The goal is a formation energy of -0.235 eV/atom for YNb6Sn6 (P6/mmm), within 0.002 eV/atom. The setting varied is the share of Nb replaced by V. Calculations use PBE in VASP. The available settings are limited to 0, 16.7, 66.7, 83.3 and 100 %.

The first run is at 100 %. It gives -0.228 eV/atom.

An extreme setting was used first. Its result is too high. This leaves the settings on one side only. The workflow selects 66.7 % from them and obtains -0.243 eV/atom.

A straight line through the last two runs reaches the target at about 84 %. The nearest available setting is 83.3 %. The run at 83.3 % gives -0.234 eV/atom.

The result is close enough to the target. The search finishes after three runs.